For SiO2 (P4_12_12) we ask which share of Si replaced by Ge gives a density of 3.9 g/cm³ within 0.1 g/cm³. The answer comes from a series of PBEsol calculations carried out in VASP 6.6.1. The available settings are 0, 25, 50, 75 and 100 %, and no others can be used for a run.

The first run, at 25 %, gives 2.7 g/cm³.
The result falls short of the target. To see which way to go, we make a second run at 75 %, giving 3.5 g/cm³.
Drawing a straight line through the last two points, we expect the target at about 100 %. At 100 %, the nearest setting we can use, the result is 3.9 g/cm³.
This is close enough to 3.9 g/cm³, so the search is complete after three runs.